**Step by step: reaching a chosen maximum zone-centre phonon frequency without LO shift in ZrTiO4 (Cmmm) by changing the strain along [001] under uniaxial stress**

Using rigid-ion Morse in LAMMPS 22 Jul 2025, we calculate the maximum zone-centre phonon frequency without LO shift of ZrTiO4 (Cmmm) at several settings of the strain along [001] under uniaxial stress, looking for the one that gives 906.4 cm⁻¹ within 0.4 cm⁻¹. Runs are available at -1.5, -0.75, 0, +0.75 and +1.5 % and at no other settings.

The first run, at -0.75 %, gives 912.4 cm⁻¹.

Since the value is too high and one run gives no direction, we probe at -1.5 %. This gives 914.6 cm⁻¹.

The straight line through our last two points crosses the target near +1.30 %. Running at +1.5 %, the closest setting, gives 906.5 cm⁻¹.

That result is close enough to 906.4 cm⁻¹, and we can stop.